### Tuning the lattice parameter c of SiC (P6_3mc) by pressure

I searched for the pressure that gave SiC (P6_3mc) a lattice parameter c of 9.99 Å within 0.01 Å, calculating each setting with PBEsol in Quantum ESPRESSO 7.5. Only the settings 0, 3, 6 and 9 GPa were available for runs, so I could not check anything in between.

The starting point was 0 GPa, and the run there gave 10.08 Å. Since pressure usually shortens the lattice parameters and the current value was too high, the next run went to 6 GPa. That run gave 9.99 Å. That matched the target of 9.99 Å within the tolerance, so I stopped.